Among 11 crystals of space group P4/mmm, one is sought whose effective electron mass equals 0.459 mₑ within 0.010 mₑ. The candidates are calculated one after the other with PBE in CP2K. The crystal structures had been relaxed with PBEsol before these calculations. The values of minimum direct gap from earlier calculations are collected in the following table.

```
candidate,minimum direct gap (eV)
NbInSn2O6,1.4
Ba2TaInO6,2.1
KLaSn2O6,1.8
BaHfAl2O6,2.6
NbInGe2O6,1.6
NbInPb2O6,1.6
Ba2ScTaO6,1.3
NaLaTi2O6,2.2
Sc2AlGaN4,0.8
Ca2TiSnO6,2.5
HfGe2SnO6,1.7
```

Earlier results for crystals of space group P4/mmm show that those with a larger minimum direct gap mostly have a larger effective electron mass. This guides the choice of candidates.

Starting with NbInSn2O6, the calculated effective electron mass is 0.433 mₑ. The result lies below the target. The next choice is therefore NbInGe2O6, whose minimum direct gap of 1.6 eV is larger. Its result is 0.264 mₑ. The value for NbInGe2O6 departs from the target, contrary to expectation from the minimum direct gap. Other factors evidently play a part. The search proceeds. To raise the result, the search moves to a larger minimum direct gap: NaLaTi2O6, with 2.2 eV, gives 0.593 mₑ. The last two results, joined by a straight line, point to a minimum direct gap of about 2.0 eV. The nearest candidate left is Ba2TaInO6 (2.1 eV), which gives 0.458 mₑ. This crystal therefore satisfies the condition, and the search ends after four runs.